A search of crystals of space group Cm for a prescribed band gap

For 11 crystals of space group Cm, the band gap is not yet known. The crystal that reaches 1.29 eV, within 0.10 eV, is located by calculating the candidates successively with PBE in Quantum ESPRESSO 7.5.

For each of the candidates, the mean nearest-neighbour distance is already known from previous calculations and is shown below.

| candidate | mean nearest-neighbour distance (Å) |
|---|---|
| ZnAl | 2.8007 |
| Al3Ga2As3N2 | 2.1219 |
| In6As5P | 2.6389 |
| Al4AsP3 | 2.3925 |
| MgCdSn2O6 | 2.0519 |
| AlB3N4 | 1.6037 |
| Ta2WMo3C6 | 2.1598 |
| Ga5InSb3As2P | 2.5435 |
| Li2AsPS6 | 2.1848 |
| HfSiN2O | 1.7826 |
| ZrHf2SnO8 | 2.0685 |

For crystals of space group Cm, previous results indicate that the band gap is mostly smaller where the mean nearest-neighbour distance is larger. The choice of the next candidate is based on this trend.

The first candidate is ZnAl, for which the band gap comes out as 0.00 eV.

Being too low, this result points to a crystal with a smaller mean nearest-neighbour distance. The choice falls on Ga5InSb3As2P (2.5435 Å), which yields 0.00 eV.

A smaller mean nearest-neighbour distance is called for, as the last value was too low. For Li2AsPS6, with a mean nearest-neighbour distance of 2.1848 Å, the calculation gives 1.35 eV.

Since this result is within the tolerance, the crystal in question is the one looked for.